Selecting among crystals that contain zirconium a crystal with a prescribed maximum zone-centre phonon frequency without LO shift

Among 9 crystals that contain zirconium, one is sought whose maximum zone-centre phonon frequency without LO shift equals 310.01 cm⁻¹ within 20.00 cm⁻¹. The candidates are calculated one after the other with PET-OMat-S in UPET.

For each candidate, the bulk modulus has already been calculated. The values are as follows.

```json
[
  {"candidate": "ZrHf2MoN4 (P4mm)", "bulk modulus (GPa)": 253.8},
  {"candidate": "Zr2MnAl (Heusler)", "bulk modulus (GPa)": 124.6},
  {"candidate": "ZrNb7N8 (P2/m)", "bulk modulus (GPa)": 276.5},
  {"candidate": "ZrSi7C8 (P3m1)", "bulk modulus (GPa)": 192.2},
  {"candidate": "ZrTiSi2 (P2_1/m)", "bulk modulus (GPa)": 140.7},
  {"candidate": "ZrHf (WC type)", "bulk modulus (GPa)": 97.5},
  {"candidate": "Zr2TaMoC4 (C2/m)", "bulk modulus (GPa)": 267.1},
  {"candidate": "ZrWN2 (Imm2)", "bulk modulus (GPa)": 291.1},
  {"candidate": "ZrWSi2Ge2 (Amm2)", "bulk modulus (GPa)": 136.2}
]
```

Earlier results for crystals that contain zirconium show that those with a higher bulk modulus mostly have a higher maximum zone-centre phonon frequency without LO shift. This guides the choice of candidates.

For ZrHf2MoN4, the first candidate, the calculation gives 625.02 cm⁻¹. The result lies above the target. The next choice is therefore ZrTiSi2, whose bulk modulus of 140.7 GPa is lower. Its result is 408.73 cm⁻¹. The value is too high. Taking ZrHf next, whose bulk modulus is 97.5 GPa and thus lower, gives 117.26 cm⁻¹. The last two results, joined by a straight line, point to a bulk modulus of about 126.1 GPa. The nearest candidate left is Zr2MnAl (124.6 GPa), which gives 307.19 cm⁻¹. As this agrees with the target value of 310.01 cm⁻¹ within the tolerance, this crystal is the one sought.